**Finding the biaxial strain in the (11-20) plane that gives Al2GaAs3 (P3m1) a wanted in-plane stress**

We want to find the biaxial strain in the (11-20) plane at which Al2GaAs3 (P3m1) attains an in-plane stress of -1.47 GPa, to within 0.30 GPa. This is done with a series of calculations using PBEsol in GPAW 26.7.0. A run is possible at each of -2, -1, +1 and +2 %, and these are the only settings we can use.

Starting at -2 %, we obtain -3.05 GPa. The result up to this point is too low. It is known that more stretching needs more tensile stress, so the setting has to be shifted accordingly, and with -1 % the calculation gives -1.51 GPa. This lies within the tolerance of the target, so the search ends here.